# Finding the pressure that gives ScAlO3 (R-3c) the wanted change in volume per atom

I want to find the pressure at which ScAlO3 (R-3c) has a change in volume per atom of -6.4 %, to within 0.3 %. The runs use PET-OMat-S in UPET. The calculations can be set up at 5, 10, 15 and 20 GPa, and at no other settings.

The first run, at 20 GPa, gives -8.3 %.

Only one direction is open now. The first run used the setting at the edge of the range and fell short, so the next run uses 15 GPa. Its result is -6.6 %.

The target of -6.4 % is now met within the tolerance, so the search ends after two runs.